For InAg2Sn (Cmmm), the biaxial strain in the (010) plane is sought at which the density equals 9.01 g/cm³ to within 0.02 g/cm³. Each run uses PET-MAD-S 1.6 in UPET. The available settings are limited to -2, -1, 0, +1 and +2 %.

At 0 %, the first run yields 8.90 g/cm³. The value so far is too low. Since stretching a crystal usually lowers its density, the next setting is -1 %, which gives 9.01 g/cm³. With this result inside the tolerance, the search is complete after two runs.